Searching crystals of space group P2/m that contain gold for a wanted transverse speed of sound

Among 8 crystals of space group P2/m that contain gold, I searched for one with a transverse speed of sound of 1.642 km/s, to within 0.010 km/s, calculating candidates one by one with PET-OMat-S in UPET 0.3.1.

Below are the candidates with their known mean atomic mass.

| candidate | mean atomic mass (u) |
|---|---|
| Co3AuSn4 | 106 |
| CoNi2AuSn4 | 106 |
| LaAlAu3Si | 131 |
| CuAu3Sn4 | 141 |
| CdAuPdPt | 153 |
| LaAlAu3Ge | 138 |
| LaAlInAu3 | 145 |
| CoNiAu2Sn4 | 123 |

Earlier results for crystals of space group P2/m that contain gold show that those with a higher mean atomic mass mostly have a lower transverse speed of sound. I use this to guide the choice.

For CdAuPdPt, the first candidate, I get 1.610 km/s.

Too low, so I move to a lower mean atomic mass and pick LaAlInAu3 (145 u). The result is 1.647 km/s.

So this is the one, found after two runs.